I looked for a crystal among 8 films with (100) faces that contain oxygen with an electron affinity of 2.6 eV within 0.1 eV, calculating one candidate at a time with PBEsol in GPAW. Below is the mean nearest-neighbour distance of each candidate, taken from earlier calculations.

```json
[
  {"candidate": "AlIn2Cu3O6(100)", "crystal structure": "–", "film": "14 Å, O at the surface", "mean nearest-neighbour distance (Å)": 1.88},
  {"candidate": "BaZnSO(100)", "crystal structure": "Cmcm", "film": "5.9 Å", "mean nearest-neighbour distance (Å)": 2.21},
  {"candidate": "Sr2ZrTiO6(100)", "crystal structure": "I4/m", "film": "8.4 Å", "mean nearest-neighbour distance (Å)": 2.04},
  {"candidate": "Ta2ZnO6(100)", "crystal structure": "P4_2/mnm", "film": "9.5 Å", "mean nearest-neighbour distance (Å)": 1.91},
  {"candidate": "Zn2GeSn2O8(100)", "crystal structure": "C2/m", "film": "5.2 Å", "mean nearest-neighbour distance (Å)": 1.93},
  {"candidate": "Sr2HfTiO6(100)", "crystal structure": "I4/m", "film": "8.4 Å", "mean nearest-neighbour distance (Å)": 2.04},
  {"candidate": "GeSnO4(100)", "crystal structure": "–", "film": "10 Å, O at the surface", "mean nearest-neighbour distance (Å)": 1.91},
  {"candidate": "ZrTiO4(100)", "crystal structure": "C2", "film": "4.9 Å", "mean nearest-neighbour distance (Å)": 1.87}
]
```

In earlier results for films with (100) faces that contain oxygen, the electron affinity was mostly smaller where the mean nearest-neighbour distance was larger. I took this as the guide for the search. AlIn2Cu3O6(100) comes first. The calculation gives 5.5 eV. The value is too high, so a larger mean nearest-neighbour distance is needed. Sr2ZrTiO6(100), at 2.04 Å, gives 3.1 eV. Since the value is too high, the next choice is BaZnSO(100), whose mean nearest-neighbour distance is larger at 2.21 Å. The result is 2.6 eV. BaZnSO(100) gives 2.6 eV, which meets the target. The search took three runs.